# A search among gold-doped crystals for a given substitution energy

We searched among 13 gold-doped crystals for one with a substitution energy of 0.393 eV, within 0.070 eV, calculating the substitution energy with MACE-MPA-0 in MACE for one candidate at a time. Earlier calculations provide the distance to the site's neighbours for each candidate, and these values are collected in the following table.

```
candidate    crystal structure                      defect  mean distance to neighbours (Å)
MgZn6Te2Se5                R3m  Au-doped, cell of 42 atoms                            2.709
Ti2Al2RhRu3             P4/mmm  Au-doped, cell of 32 atoms                            2.872
TaCo2              cubic Laves  Au-doped, cell of 24 atoms                            2.499
AlPt3                   P4/mbm  Au-doped, cell of 32 atoms                            2.872
SiC                     P6_3mc  Au-doped, cell of 32 atoms                            2.091
Ag3Pt               Cu3Au type  Au-doped, cell of 32 atoms                            2.922
SrZn2P2                  P-3m1  Au-doped, cell of 30 atoms                            2.629
Al3NiPtRh                 Amm2  Au-doped, cell of 24 atoms                            2.693
CdAs2                   I4_122  Au-doped, cell of 24 atoms                            2.654
TaAlNiAg                 F-43m  Au-doped, cell of 32 atoms                            2.805
ZnSe               zinc blende  Au-doped, cell of 32 atoms                            2.613
HgPt3               Cu3Au type  Au-doped, cell of 32 atoms                            2.849
Al2Ni3Cu3                P-4m2  Au-doped, cell of 32 atoms                            2.637
```

For gold-doped crystals, a larger distance to the site's neighbours has mostly been found alongside a lower substitution energy in earlier results, which informed the order in which candidates were examined.

The initial calculation, for Au-doped TaCo2, gives 1.185 eV.

As the value lies above the target, the search continued with Au-doped CdAs2, which has a larger distance to the site's neighbours of 2.654 Å and gives 0.478 eV.

Going by a linear estimate through the last two results, the target lies at a distance to the site's neighbours near 2.673 Å. Among the remaining crystals, Au-doped Al3NiPtRh is closest with 2.693 Å, and it gives 0.834 eV.

Unexpectedly in light of the rule of thumb, Au-doped Al3NiPtRh brings the value further from the target, implying that more than the distance to the site's neighbours is involved. We then continued the search. As the value lies above the target, the search continued with Au-doped TaAlNiAg, which has a larger distance to the site's neighbours of 2.805 Å and gives 0.404 eV.

This crystal is therefore the one sought, and the search ended after four runs.